At which biaxial strain in the (001) plane does the volume per atom of ZrSn2S6 (C2/m) come to 22.563 Å³, within 0.030 Å³? This was determined from rev-vdW-DF2 calculations performed in Quantum ESPRESSO. Runs are available at -2.25, -1.5, -0.75 and 0 % and at no other settings.

The first run was performed at 0 % and gave 22.980 Å³. The value obtained so far was too high. Since stretching a crystal usually gives it more volume, the next run used −1.5 %, which gave 22.563 Å³. With 22.563 Å³ at −1.5 %, the target was met. In total, two runs were required.